### Finding the right pressure for a target density in Ba2ZrSnO6 (P4/mmm)

For Ba2ZrSnO6 (P4/mmm), I searched for the pressure that sets its density to 7.13 g/cm³, within 0.02 g/cm³, using rigid-ion Morse in LAMMPS 22 Jul 2025. The settings available to me were limited to 0, 3, 6 and 12 GPa.

I began with 6 GPa, which gives 6.92 g/cm³. So far the value was too low. It is well established that pressure raises the density, so the next setting to try was 12 GPa, and it gave 7.12 g/cm³. Since this is within the tolerance, there was no need for another run.